Out of 17 films with (10-10) faces, which one has a surface energy of 1.011 J/m², within 0.100 J/m²? We calculate surface energy one candidate at a time with PBEsol in GPAW 26.7.0. The table below collects the mean nearest-neighbour distance of the candidates, as found in earlier calculations.

```
candidate,crystal structure,film,mean nearest-neighbour distance (Å)
ZrTa2C3(10-10),P-3m1,8.3 Å,2.09
ZrSiC2(10-10),P6_3mc,11.4 Å,1.94
AlAg(10-10),R-3m,4.2 Å,2.66
TaSiC2(10-10),P6_3mc,8.3 Å,1.92
TiMoN2(10-10),P-3m1,4.9 Å,2.03
AlGa(10-10),R-3m,10.0 Å,2.77
ZnCu(10-10),R-3m,6.0 Å,2.49
CrPtSb2(10-10),P-3m1,14.3 Å,2.70
V2C(10-10),CdI2 type,7.5 Å,1.98
ZrHf2C3(10-10),P-3m1,11.3 Å,2.21
ZnHgSe2(10-10),P6_3mc,7.2 Å,2.45
Ru(10-10),hcp,14.0 Å,2.61
CsC8(10-10),P6/mmm,17.2 Å,1.62
FeSe(10-10),NiAs type,12.9 Å,2.45
CdSe(10-10),wurtzite,14.9 Å,2.59
KAgBr2(10-10),P-3m1,7.3 Å,2.88
ScTe(10-10),NiAs type,14.0 Å,2.86
```

Here's a helpful pattern: among films with (10-10) faces, the mean nearest-neighbour distance and the surface energy tend to move in opposite directions. A larger mean nearest-neighbour distance mostly means a lower surface energy.

1. First up is CrPtSb2(10-10): 0.834 J/m².
2. Too low. Next is AlAg(10-10), whose mean nearest-neighbour distance is smaller at 2.66 Å, and it gives 1.062 J/m².

So the search stops here: this crystal is the one, found after two runs.